At which pressure does the volume per atom of W (bcc) come to 15.468 Å³, within 0.040 Å³? Calculations with EAM in LAMMPS answer this. Results are available for 0, 4, 8, 12 and 16 GPa, and nowhere in between.

A first calculation at 0 GPa yields 15.850 Å³. So far the result is too high, and pressure lowers the volume per atom. This points to 4 GPa as the next setting. It gives 15.653 Å³. A straight line through the last two runs reaches the target at about 7.8 GPa. The nearest available setting is 8 GPa, which gives 15.469 Å³. Since this lies within the tolerance of the target, no further runs are needed.